Here the aim was a work function of 3.928 eV, within 0.050 eV, among 12 films with (100) faces. Each candidate was calculated in turn at the PBE level in GPAW.

As a starting point, the following table gives the mean nearest-neighbour distance of each candidate from earlier calculations.

```
candidate	crystal structure	film	mean nearest-neighbour distance (Å)
WMoSi4(100)	C2/m	7.9 Å	2.5509
Na2Mn3Al5Ge5(100)	–	10 Å, Na at the surface	2.5865
CoPtGe2(100)	Pmn2_1	7.2 Å	2.3767
Ti2AlAs(100)	Imm2	5.1 Å	2.5518
NiPtGe2(100)	Pmn2_1	7.3 Å	2.4106
Pt2SiGe(100)	Pmn2_1	7.3 Å	2.4263
W3Mo2(100)	C2/m	6.5 Å	2.6170
YSi(100)	Cmcm	4.3 Å	2.6581
W3Si4Ge2(100)	Fmm2	9.2 Å	2.5507
VReSi4(100)	C2/m	11.6 Å	2.5340
LuZrSb(100)	I4/mmm	6.4 Å	3.0393
VO2(100)	rutile	11.5 Å	1.8623
```

The choice of the next candidate was based on earlier results for films with (100) faces, in which a larger mean nearest-neighbour distance mostly accompanies a smaller work function.

With NiPtGe2(100) as the first candidate, the work function is 4.638 eV.

With the value above the target, we turned to W3Mo2(100), whose mean nearest-neighbour distance is larger at 2.6170 Å, giving 4.368 eV.

Following the linear estimate of about 2.9534 Å for the mean nearest-neighbour distance, the next candidate was LuZrSb(100) (3.0393 Å), which yields 3.564 eV.

With the value below the target, we turned to YSi(100), whose mean nearest-neighbour distance is smaller at 2.6581 Å, giving 3.621 eV.

With the results in hand and the search rule applied, the wanted crystal is expected to have a mean nearest-neighbour distance between 2.6170 Å and 2.6581 Å. Among the candidates not yet tried, none lies in that range, and the search therefore ends here. The closest value was found for YSi(100), namely 3.621 eV.